# Choice of biaxial strain in the (001) plane to reach a specified quasiparticle mass enhancement for CaCoNiGe2 (I-4m2)

The question addressed here is which biaxial strain in the (001) plane gives CaCoNiGe2 (I-4m2) a quasiparticle mass enhancement of 1.356, to within 0.004. Runs are carried out with PBEsol+DMFT in w2dynamics 1.1.5 on the bands of Quantum ESPRESSO 7.5. Note on method: the structures were relaxed with PBEsol ahead of, and independently of, the calculations reported here. DMFT describes the paramagnet at 600 K. Only the settings -3, -2, -1 and 0 % are available for these runs.

The search begins at 0 %, where the value is 1.436. Next is -1 %, which gives 1.415. It was chosen because the first run, at an extreme of the range, gave a value above the target, so only one side of the range was left to search.

The last two points, joined by a straight line, meet the target at around -3.8 %. Taking the nearest available setting, -3 %, the result is 1.354. That lies within tolerance of the target of 1.356, and the search stops after three runs.